The question is at which biaxial strain in the (100) plane the strain normal to the plane of Ni2Pt2Si3Ge (Pm) reaches 0.84 %, within 0.20 %, and PBE calculations in VASP 6.6.1 are used to find it. The choice is restricted to -2, -1, +1 and +2 %, since those are the only settings at which runs can be made.

Starting at +2 %, the calculation yields -1.71 %.

At this point the result is too low. We know that a crystal that is stretched in a plane usually gets thinner across it, so the search moves to -1 %, and that run gives 0.93 %. The result is within the tolerance, which ends the search after two runs.